Sought: the biaxial strain in the (11-20) plane at which the volume per atom of CaZnO2 (P3m1) reaches 13.68 Å³, within 0.02 Å³. This is answered by calculations with LDA in VASP. The available settings are limited to -4.5, -3, -1.5 and 0 %.

A first run at 0 % gives 13.94 Å³. The value so far is too high. Since stretching a crystal usually gives it more volume, -1.5 % was run next. It gave 13.80 Å³. The last two runs, joined by a straight line, point to about -2.8 %. At -3 %, the nearest available, 13.68 Å³ is obtained. This is within the tolerance of the target, and the search ends.